Here's a search through 16 crystals of space group P3m1 that contain phosphorus for a lattice parameter a of 3.94 Å (tolerance 0.04 Å). Each lattice parameter a is a PW91 calculation in SIESTA, done one candidate at a time.

Known mean atomic mass for all candidates:

```
candidate   mean atomic mass (u)
GaIn2Sb2P                     96
Al2InP3                       44
ScGaP2                        44
GaInP2                        62
Al2PN                         25
Ga6SbAs2P3                    65
AlBPN                         21
Ga2InP3                       58
AlGaInP3                      51
AlIn2Sb2P                     89
AlInSbP                       74
GaSbP2                        63
In2PN                         69
Al2GaP3                       36
Al2InAsP2                     51
In6SbAs2P3                    88
```

Among crystals of space group P3m1 that contain phosphorus, the earlier data show mean atomic mass and lattice parameter a mostly rising together: a higher mean atomic mass usually means a larger lattice parameter a. The choice of candidates follows that. Starting with GaIn2Sb2P, the calculated lattice parameter a is 4.46 Å. Since the result is above the target, I picked a crystal with a lower mean atomic mass, GaInP2 with 62 u, and got 4.06 Å. That's above the target. Next is AlGaInP3, whose mean atomic mass is lower at 51 u, and it gives 4.02 Å. Going by a straight line through the last two results, the target sits at roughly 29 u in mean atomic mass. Next is Al2PN (25 u), the closest match left, at 3.50 Å. Too low. Moving to a higher mean atomic mass, the next candidate is Al2InP3 (44 u), which gives 4.02 Å. Too high. Moving to a lower mean atomic mass, the next candidate is Al2GaP3 (36 u), which gives 3.92 Å. This one meets the target of 3.94 Å, so the search ends here after six runs.